## Search over share of O replaced by N for the lattice parameter a of SnSiO4 (Cmmm)

This search looks for the share of O replaced by N at which the lattice parameter a of SnSiO4 (Cmmm) comes to 6.2923 Å, to within 0.0020 Å. r2SCAN calculations, run in VASP 6.6.1. We can compute at 0, 6.25, 12.5 and 25 %, and at no setting in between.

Starting at 12.5 %: 6.2771 Å.

Below target. One run does not show which way to go, so 25 % is tried next: 6.2933 Å. This is within tolerance of the target, so the search ends.